Search over the biaxial strain in the (010) plane for a target band gap of SrTiAl2O6 (Imm2)

At which biaxial strain in the (010) plane does the band gap of SrTiAl2O6 (Imm2) come to 2.183 eV, within 0.004 eV? This is determined with PBE in VASP. No settings other than -3, -2, -1 and 0 % were considered in the runs.

At 0 %, the first run yields 2.098 eV.

A value that is too low was obtained in the first run, which used the extreme setting. Only one side is therefore left, and -2 % is run next, giving 2.149 eV.

Linear estimation from the last two results gives about -3.3 %. At -3 %, the nearest setting available, 2.182 eV is obtained.

The target of 2.183 eV is met within the tolerance, and the search is stopped.